The task is to find the strain along the line at right angles to a shortest lattice vector under uniaxial stress at which the minimum direct gap of Ga4SeS3 (single layer) reaches 3.344 eV, within 0.010 eV. We answer this with HSE06@PBE calculations in GPAW 26.7.0. All structures used here were first relaxed with r2SCAN. The available settings are -1.6, -0.8, 0, +0.8 and +1.6 %. Nothing in between can be computed.

The first setting is 0 %, which gives 3.231 eV. The value is below the target, but from a single run we cannot tell the direction. A second run at -0.8 % gives 3.299 eV. From the last two runs, a linear estimate puts the target at roughly -1.33 %. We run at -1.6 %, as close as we can get, and obtain 3.339 eV. That falls within the tolerance, so the search is finished.